Search among crystals that contain lead for a given band gap

Among 15 crystals that contain lead, one is sought whose band gap lies within 0.1 eV of 3.4 eV. The band gap is obtained candidate by candidate from HSE06@PBE calculations in GPAW 26.7.0. The crystal structures had previously been relaxed with r2SCAN.

For all candidates the mean atomic mass is available in advance:

```json
[
  {"candidate": "PbZrO3 (P4mm)", "mean atomic mass (u)": 69.28},
  {"candidate": "Cs2SnPbBr6 (Fm-3m)", "mean atomic mass (u)": 107.12},
  {"candidate": "Pb4TeSeS2 (C2/m)", "mean atomic mass (u)": 137.44},
  {"candidate": "LaTaPb2O6 (C2/m)", "mean atomic mass (u)": 83.03},
  {"candidate": "ZrSnPb2O6 (Amm2)", "mean atomic mass (u)": 72.03},
  {"candidate": "BaHfSnPbO6 (P4/mmm)", "mean atomic mass (u)": 73.77},
  {"candidate": "MgPbS2 (Pmmn)", "mean atomic mass (u)": 73.91},
  {"candidate": "CdPb3Te2Se2 (R-3m)", "mean atomic mass (u)": 143.39},
  {"candidate": "ZnPbTeSe (P3m1)", "mean atomic mass (u)": 119.79},
  {"candidate": "CaHf2PbO6 (Amm2)", "mean atomic mass (u)": 70.03},
  {"candidate": "Ba2ZrPbO6 (P4/mmm)", "mean atomic mass (u)": 66.91},
  {"candidate": "Si4GeSn2PbO16 (Cm)", "mean atomic mass (u)": 36.90},
  {"candidate": "Sr2HfPbO6 (Fm-3m)", "mean atomic mass (u)": 65.69},
  {"candidate": "ZrAl2PbO6 (I-42m)", "mean atomic mass (u)": 44.84},
  {"candidate": "CdPb3Te2Se2 (P2_1/m)", "mean atomic mass (u)": 143.39}
]
```

Earlier results for crystals that contain lead show that those with a higher mean atomic mass mostly have a smaller band gap. This guides the choice of candidate.

For CdPb3Te2Se2 (P2_1/m), the first candidate, the band gap comes out at 0.9 eV.

The result falls short of the target. The next candidate is therefore MgPbS2, whose mean atomic mass is lower at 73.91 u, and it yields 1.7 eV.

With the result below the target, Si4GeSn2PbO16 follows, having a mean atomic mass of 36.90 u, which is lower. Its result is 3.4 eV.

With 3.4 eV, Si4GeSn2PbO16 satisfies the target of 3.4 eV, after three runs.